Biaxial strain in the (100) plane and the density of BaSrHfTiO6 (Pmmm)

Task: find the biaxial strain in the (100) plane at which BaSrHfTiO6 (Pmmm) has a density of 6.75 g/cm³ (tolerance 0.02 g/cm³). Method: PET-OMAD-S, in UPET 0.3.1. Runs can be made only at -2, -1, 0, +1 and +2 %.

The first run is at 0 % and gives 6.94 g/cm³.

The value is too high. Given that stretching a crystal usually lowers its density, the appropriate next setting is +2 %. The run with +2 % gives 6.74 g/cm³. That meets the target of 6.75 g/cm³ within the tolerance, so no further run is needed.